Search over share of As replaced by N for the wanted lattice parameter c of BAs (wurtzite)

The question for BAs (wurtzite) is at which share of As replaced by N its lattice parameter c reaches 5.328 Å, within 0.080 Å. We are answering it with GFN1-xTB calculations in tblite 0.8.0. The available settings are 0, 33.3, 50, 83.3 and 100 %, and nothing in between can be run.

First up is the run at 100 %, which gives 4.208 Å. A value that is too low from the very end of the range narrows things down to one side. Our next run therefore used 83.3 %, and it returned 4.451 Å. Drawing a straight line through the last two results puts the target near 23 %. We ran the closest available setting, 33.3 %, and got 5.080 Å. From the last two points, a straight line hits the target at roughly 14 %. The closest setting on offer is 0 %, with a result of 5.494 Å. This search finds no suitable setting. The results for 0 % and 33.3 %, which are neighbours, enclose 5.328 Å without either falling inside the tolerance. 0 % gets closest, with 5.494 Å, and a linear interpolation suggests about 13 % would be needed.